Target: a formation energy of -0.24 eV/atom, within 0.01 eV/atom, among 10 crystals that contain gallium. Candidates are calculated one at a time with r2SCAN in GPAW.

The mean nearest-neighbour distance of each candidate is known from earlier calculations:

| candidate | structure | mean nearest-neighbour distance (Å) |
|---|---|---|
| Ga2InAu2 | P6_3/mmc | 2.67 |
| Ga3In2Sb5 | Imm2 | 2.68 |
| Ga2CdSe4 | I-4 | 2.46 |
| GaSbTeS2 | Imm2 | 2.45 |
| GaAgHg2S4 | Pmn2_1 | 2.40 |
| GaIn3Te4 | I422 | 3.01 |
| GaRu3 | Cu3Au type | 2.69 |
| AlGa4Sb2As3 | Cm | 2.50 |
| AlGaCuAgTe4 | I-4 | 2.61 |
| GaAgHg2Se2S2 | Fmm2 | 2.44 |

Among crystals that contain gallium, a larger mean nearest-neighbour distance mostly goes with a higher formation energy, according to earlier results. The search uses this. Candidate 1, Ga2InAu2: formation energy -0.28 eV/atom. Below target. GaRu3, whose mean nearest-neighbour distance is larger at 2.69 Å, gives 0.13 eV/atom. A candidate with a smaller mean nearest-neighbour distance should bring the value down. The next one is Ga3In2Sb5, whose mean nearest-neighbour distance is 2.68 Å, and it gives -0.24 eV/atom. This crystal is the one sought. Search complete.